Setting the biaxial strain in the (0001) plane to get the target Fermi velocity for TaSe2 (CdI2 type)

To see where the Fermi velocity of TaSe2 (CdI2 type) comes to 6.60 ×10⁵ m/s within 0.04 ×10⁵ m/s, I varied the biaxial strain in the (0001) plane and calculated each case with PBE+D3(BJ) in VASP. Runs are possible only at -4.5, -3, -1.5 and 0 %.

Starting at 0 %, I got a value of 5.69 ×10⁵ m/s.

The value from my first run was too low, and that run had used the last setting available in that direction. That left one side only, so I tried -3 % and got 6.43 ×10⁵ m/s.

The last step went the right way but not far enough, so I went on to -4.5 %. It gave 6.58 ×10⁵ m/s.

This is close enough to 6.60 ×10⁵ m/s, and the search ended with that run.